### Finding the pressure that gives Ba2LaRuO6 (P-1) a chosen density

Using r2SCAN in VASP 6.6.1, we search for the pressure that gives Ba2LaRuO6 (P-1) a density of 7.15 g/cm³, within 0.03 g/cm³. At settings other than 0, 4, 8 and 16 GPa, no runs could be done.

The search begins at 0 GPa, and the result there is 6.47 g/cm³. Up to this point the value was too low. It is known that pressure raises the density, so the search moved to 8 GPa and obtained 6.83 g/cm³. A linear estimate based on the last two runs points to about 15.1 GPa. We therefore run at 16 GPa, the closest available setting, and obtain 7.13 g/cm³. This meets the target within the tolerance, which ended the search.